Finding the biaxial strain in the plane normal to [001] that gives GaN (P-6m2) a chosen shortest interatomic distance

What biaxial strain in the plane normal to [001] brings the shortest interatomic distance of GaN (P-6m2) to 2.189 Å? We accept anything within 0.003 Å and find it with PBE calculations in the unnamed plane-wave code. Keep in mind that runs are possible only at -4.89, -3.18, -2.38, -2.08, 0 and +0.47 %, and at no other setting.

First we try 0 %. The result is 2.182 Å. The value so far is too low. We know that stretching a crystal usually moves its atoms apart, so the next setting should be on the side this points to. That is +0.47 %, and it gives 2.189 Å. This is close enough to 2.189 Å, and we can stop after two runs.